Among 15 crystals of three elements, we look for a band gap of 5.8 eV within 0.2 eV, calculating one candidate after another with r2SCAN+D3(BJ) in GPAW 26.7.0. All crystals entered the calculations in structures previously relaxed with PBE.

The mean atomic masses of the candidates, known in advance, are:

| candidate | mean atomic mass (u) |
|---|---|
| SrCdF4 (P4/mmm) | 46 |
| Al2AsP (P3m1) | 40 |
| Li2CO3 (C2/c) | 12 |
| Mg4Te3Se (P-43m) | 70 |
| LiCdP (half-Heusler) | 50 |
| Ga2TeS2 (I4_1md) | 66 |
| CaMgS2 (R-3m) | 32 |
| GaCuS2 (I-42d) | 49 |
| Li4AsH (I4_1/a) | 17 |
| ZnCd3O4 (P-43m) | 58 |
| SrMgF4 (P4/mmm) | 31 |
| CsCu3S2 (P-3m1) | 65 |
| InAg2Au (P3m1) | 132 |
| Al5InN6 (Cm) | 28 |
| Zn2CuAu (Heusler) | 98 |

For crystals of three elements, earlier results link a higher mean atomic mass to a smaller band gap in most cases. Candidates are picked with this in mind.

First, Li4AsH: the result is 1.3 eV. This is too low, so the next candidate has a lower mean atomic mass: Li2CO3, with 12 u. It gives 5.7 eV. This is within the tolerance, so this crystal is the one sought.